Searching crystals with the half-Heusler structure for a given bulk modulus

I wanted one of 8 crystals with the half-Heusler structure with a bulk modulus of 178 GPa, within 7 GPa. The candidates were calculated one by one with LDA in CP2K.

For each candidate, the formation energy is already available from earlier calculations:

```
candidate  formation energy (eV/atom)
TiNiGe                        −0.7410
RbKTe                         −1.0323
TiCoAs                        −0.9368
CsKSe                         −1.0842
ZrCoAs                        −0.9683
CsKS                          −1.1221
CsKTe                         −1.0297
TiNiSi                        −0.8240
```

Looking at earlier results for crystals with the half-Heusler structure, those with a higher formation energy tend to have a higher bulk modulus. I used that to pick candidates.

TiNiSi comes first, at 186 GPa. That's too high, so next is a crystal with a lower formation energy: ZrCoAs, at −0.9683 eV/atom. It gives 178 GPa. This one meets the target of 178 GPa, so the search ends here after two runs.